**A target minimum direct gap among crystals that contain aluminium**

Search among 8 crystals that contain aluminium for a minimum direct gap of 6.5 eV, within 0.2 eV. Each candidate is calculated separately with HSE06, using VASP. The structures used here are those relaxed with PBE. The candidates, with their known mean atomic mass:

| candidate | structure | mean atomic mass (u) |
|---|---|---|
| AlInSbAs | R3m | 84.62 |
| InAlN2 | R3m | 42.45 |
| AlInO3 | P6_3/mmc | 37.96 |
| Al2SbAs | R3m | 62.66 |
| AlB2AsP2 | P3m1 | 30.91 |
| ScAlO3 | R32 | 23.99 |
| Al3SbAs2 | Imm2 | 58.76 |
| Sr2TaAlO6 | Fm-3m | 47.92 |

For crystals that contain aluminium, earlier results indicate that the minimum direct gap is mostly smaller where the mean atomic mass is higher. The choice of candidates follows this trend.

The first candidate is AlInO3. Its minimum direct gap comes out at 4.1 eV.

The value is below the target. The next candidate, ScAlO3, has a lower mean atomic mass of 23.99 u and yields 6.4 eV.

The result is within the tolerance, so this is the crystal that was looked for.